Which of 11 crystals of space group Cmmm that contain tungsten has a longitudinal speed of sound of 4.42 km/s, within 0.04 km/s? I calculated the longitudinal speed of sound for one candidate at a time, using EAM in LAMMPS. Earlier calculations already give the mean nearest-neighbour distance of every candidate. They are listed below.

| candidate | mean nearest-neighbour distance (Å) |
|---|---|
| TaW7 | 2.740 |
| TaW5 | 2.744 |
| WMo | 2.739 |
| CoW7 | 2.710 |
| TaWMo4 | 2.736 |
| ZrTiW12 | 2.731 |
| Ti3TaW4 | 2.743 |
| ZrW | 2.884 |
| TaW3 | 2.742 |
| TaW4Mo3 | 2.739 |
| TaW | 2.790 |

Among crystals of space group Cmmm that contain tungsten, a larger mean nearest-neighbour distance has mostly gone with a lower longitudinal speed of sound in earlier results. That guided the choice here.

1. For WMo, the first candidate, the result is 5.72 km/s.
2. The result is above the target, so I took ZrW, with a larger mean nearest-neighbour distance of 2.884 Å. It gives 4.44 km/s.

So this crystal is the one that was wanted, and no further candidates need to be checked.